At which biaxial strain in the (001) plane does the density of CdHg5S6 (Pm) come to 6.924 g/cm³, within 0.009 g/cm³? Calculations with PET-OMat-S, run in UPET 0.3.1, are used to find out. Runs can be carried out at -2.25, -1.5, -0.75 and 0 %, and nowhere in between.

A first run at 0 % yields 6.745 g/cm³.

At this stage the result is too low. It is known that stretching a crystal usually lowers its density, so the search moved to -0.75 %, which gave 6.804 g/cm³.

The last two runs, joined by a straight line, reach the target at approximately -2.28 %. The next run is therefore at -2.25 %, which gives 6.924 g/cm³.

That is close enough to the target of 6.924 g/cm³, and the search stops after three runs.